Picking a crystal by its longitudinal speed of sound among crystals that contain tellurium

Target: a longitudinal speed of sound of 3.036 km/s, with a tolerance of 0.040 km/s, from a pool of 13 crystals that contain tellurium. We calculate candidates one by one with SevenNet-0+D3(BJ) in SevenNet 0.13.0.

This table gives the known mean atomic mass for every candidate.

```
candidate,structure,mean atomic mass (u)
Zn2CdHgTe2Se2,Cmm2,107.1
SbAsTe2S,R3m,96.8
SrTeO3,P2_1/m,52.6
Cs2CdTe2O6,R-3m,66.3
K3NaTe2O8,P-3m1,37.4
Zn4TeSeS2,P3m1,66.5
SrLi3AlTe4,P-43m,71.8
ZnCdTe2,Cm,108.2
Sb4Te5Se,Cm,120.4
CdHgTeS,P3m1,118.2
Mn2Cd2Te3Se,Cm,99.6
SrLi3GaTe4,P-43m,76.5
Sc2Sb2Te5Se,R3m,105.0
```

For crystals that contain tellurium, earlier results point to a pattern: when the mean atomic mass is higher, the longitudinal speed of sound is mostly lower. We choose candidates with that in mind.

1. We start with SrTeO3: 3.656 km/s.
2. Above the target, so a higher mean atomic mass is next: Mn2Cd2Te3Se with 99.6 u. Result: 3.224 km/s.
3. From the last two results, a straight line gives a mean atomic mass of about 120.1 u. Closest among the rest is Sb4Te5Se at 120.4 u, which gives 3.044 km/s.

This is the crystal we were after, found after three runs.